This section determines the share of Cl replaced by Br at which NaCl (rock salt) attains a band gap of 4.561 eV, within 0.040 eV, using PBE calculations carried out in PySCF. For the structures themselves, a prior relaxation with PBEsol was used. Calculations are available at 0, 25, 50, 75 and 100 % and at no other settings.

The search opens with a run at 0 %, which gives 5.112 eV. Too high a value from the first run, made at the end of the available range, leaves only one direction open. The next run therefore uses 50 % and gives 4.642 eV. Still short of the target after a step in the correct direction, the search continues at 75 %, which gives 4.430 eV. The neighbouring settings 50 % and 75 % bracket the target of 4.561 eV, yet neither result lies within the tolerance. The closer of the two is 50 %, with 4.642 eV. A straight line between the two results reaches the target at about 60 %.